### Matching a wanted defect formation energy within iodine vacancies

r2SCAN calculations in VASP 6.6.1, one candidate at a time, are used to find which of 10 iodine vacancies has a defect formation energy of 2.6 eV to within 0.1 eV.

Each candidate's maximum shift of a host atom is already known from earlier calculations, as listed below.

| candidate | crystal structure | defect | max. shift of a host atom (Å) |
|---|---|---|---|
| Sr2H3I | P-3m1 | I vacancy, cell of 23 atoms | 0.019 |
| TlPbI3 | Cmcm | I vacancy (site 2 of 2), cell of 29 atoms | 0.364 |
| Mg2AlIN2 | I-4m2 | I vacancy, cell of 29 atoms | 0.238 |
| YCI | – | I vacancy, sheet, cell of 23 atoms | 0.131 |
| Y3C2I | P-3m1 | I vacancy, cell of 23 atoms | 0.016 |
| NaAlI4 | Pnma | I vacancy (site 1 of 3), cell of 23 atoms | 0.208 |
| Cs2SnI6 | Fm-3m | I vacancy, cell of 35 atoms | 0.269 |
| TlI | CsCl type | I vacancy, cell of 31 atoms | 0.176 |
| BiSI | Pnma | I vacancy, cell of 23 atoms | 0.177 |
| BaIF | P4/nmm | I vacancy, cell of 23 atoms | 0.116 |

Earlier results for iodine vacancies show that those with a larger maximum shift of a host atom mostly have a lower defect formation energy. This guides the choice of the next candidate.

1. The I vacancy in BaIF is calculated first and gives 4.0 eV.
2. Too high. The I vacancy in Cs2SnI6, whose maximum shift of a host atom is 0.269 Å, is larger in maximum shift of a host atom and gives 0.9 eV.
3. Drawing a straight line through the last two results gives about 0.185 Å for the maximum shift of a host atom. Of those left, the I vacancy in BiSI (0.177 Å) is nearest: 2.2 eV.
4. A linear estimate puts the target at a maximum shift of a host atom of about 0.149 Å. The I vacancy in YCI comes nearest with 0.131 Å and yields 3.0 eV.
5. A straight line through the last two results puts the target at a maximum shift of a host atom of about 0.154 Å. Nearest remaining: the I vacancy in TlI (0.176 Å), which gives 2.7 eV.

That is within the tolerance around the target of 2.6 eV, so this crystal is the answer. The search took five runs.